Finding the pressure that gives RbPb2I5 (I4/mcm) the wanted lattice parameter c

Problem: at which pressure does the lattice parameter c of RbPb2I5 (I4/mcm) reach 15.12 Å, to within 0.06 Å? We answer this with PBEsol+D3 calculations in SIESTA 5.4.2. Keep in mind that calculations are available only at 0, 2, 4 and 6 GPa, so the answer has to be one of these settings.

The first run, at 6 GPa, gives 13.98 Å. So far the result is too low. Recall that pressure usually shortens the lattice parameters. Following that, we try 2 GPa next and obtain 14.55 Å. We moved in the right direction but fell short, so the next run is at 0 GPa, further on. It gives 15.10 Å. This is within the tolerance, so the search stops here.